The task is to find the biaxial strain in the (001) plane that brings the density of Fe3Co2Ni7 (P-4m2) to 9.009 g/cm³, within 0.020 g/cm³. Calculations with PBEsol in VASP 6.6.1 answer it. We restrict the search to -2.4, -1.2, 0, +1.2 and +2.4 %, since the setup allows runs at these settings only.

At 0 %, the first calculation yields 9.109 g/cm³.
The result so far is too high. Since stretching a crystal usually lowers its density, the search moves to +1.2 %, which gives 9.021 g/cm³.
This is within the tolerance, so the search ends.